Which of 9 crystals of four elements reaches a volume per atom of 32.6 Å³, within 0.5 Å³? Each candidate is calculated in turn with PBEsol in Quantum ESPRESSO.

Already known for each candidate is the mean atomic mass, listed as follows.

```
candidate    structure  mean atomic mass (u)
AlGaIn4P6           Cm                  61.8
LiSiNO          Pca2_1                  16.3
MgZnGeS4          Imma                  41.5
MgZnCd2Te4       P-4m2                 103.1
NbVMoO8             Cm                  33.4
Sr2HfRuO6         I4/m                  55.1
BaHfGe2O7         Imma                  52.1
Ba2ZnReO6        Fm-3m                  62.2
Al4Ga2SbAs5       P3m1                  62.0
```

Among crystals of four elements, a higher mean atomic mass has mostly come with a larger volume per atom in earlier results, which guides the selection.

The first candidate is AlGaIn4P6, with a volume per atom of 23.5 Å³.

The result is too low, which points to a higher mean atomic mass. The next candidate is therefore MgZnCd2Te4, with a mean atomic mass of 103.1 u, and it gives 32.4 Å³.

The result meets the target of 32.6 Å³ within the tolerance, so this is the crystal sought.